## Which of the crystals of four elements has the wanted mean nearest-neighbour distance

I search 10 crystals of four elements for a mean nearest-neighbour distance of 2.655 Å, within 0.030 Å. Each candidate gets its own PET-OMat-S calculation in UPET.

I start from the known mean atomic mass of the candidates, listed here.

```
candidate	structure	mean atomic mass (u)
TaNb3C2N2	I4/mmm	64.0
Al3CoNiRh	Immm	50.2
AlIn4BN6	P3m1	48.4
MnFeSb2O6	R3	45.0
Sr2MnTeO6	C2/m	45.4
Al4Ga4Sb5As3	P3m1	76.3
CaLaPd4Ge4	C2/m	89.5
Zn3BeSeS3	P3m1	47.5
Hg4TeSeS2	P3m1	134.1
Li2Cr3TeO8	R-3m	30.4
```

For crystals of four elements, earlier results show the mean atomic mass and the mean nearest-neighbour distance mostly rising together. I use this to pick the next candidate.

1. The first candidate is Al4Ga4Sb5As3, with a mean nearest-neighbour distance of 2.579 Å.
2. The value is too low. Next is CaLaPd4Ge4, with a higher mean atomic mass of 89.5 u, and it gives 2.681 Å.

This lies within the tolerance, so the search ends with this crystal after two runs.